Goal: a volume per atom of 13.727 Å³ (within 0.050 Å³) for VMo2Si6 (Fmmm), reached by changing the biaxial strain in the (100) plane. Calculations were done with PBE in VASP. Only the settings -1.5, 0, +1.5 and +3 % were available for the runs.

The search began at 0 %. The result was 13.367 Å³. Because stretching a crystal usually gives it more volume and the last result was too low, the next setting followed directly: +1.5 %. Its run gave 13.702 Å³. With that, the target was met and the search was closed.